### Searching crystals of space group Fm-3m that contain gold for a target transverse speed of sound

The aim is to find, among 9 crystals of space group Fm-3m that contain gold, one with a transverse speed of sound of 1.337 km/s, within a tolerance of 0.030 km/s. The calculations use EAM in LAMMPS 22 Jul 2025 and are done one candidate at a time. The table below lists the volume per atom of each candidate, taken from earlier calculations.

```
candidate,volume per atom (Å³)
Cu6AuPt,12.375
Au7Pt,16.724
Ti6AgAu,18.021
Cu6AuPd,12.917
Au7Pd,16.686
AuPt7,15.286
Ni7Au,11.633
FeAu7,16.210
Cu7Au,12.506
```

In earlier results for crystals of space group Fm-3m that contain gold, the transverse speed of sound was mostly lower when the volume per atom was larger. The next candidate is chosen with this in mind. The search begins with AuPt7, and the result is 1.572 km/s. Since the result exceeds the target, the next choice is Au7Pt, whose volume per atom of 16.724 Å³ is larger. It yields 1.205 km/s. From a linear estimate based on the last two results, the target should lie at a volume per atom of roughly 16.207 Å³. We take FeAu7, whose volume per atom of 16.210 Å³ is nearest, and get 1.454 km/s. A straight line through the last two results puts the target at a volume per atom of about 16.452 Å³. Of the remaining candidates, Au7Pd comes nearest (16.686 Å³), and it gives 1.285 km/s. The search ends here without a match. Judging by the results so far and the rule that guided the search, the crystal we are looking for should have a volume per atom between 16.210 Å³ and 16.686 Å³, but none of the candidates not yet computed falls in that range. The closest result came from Au7Pd, at 1.285 km/s.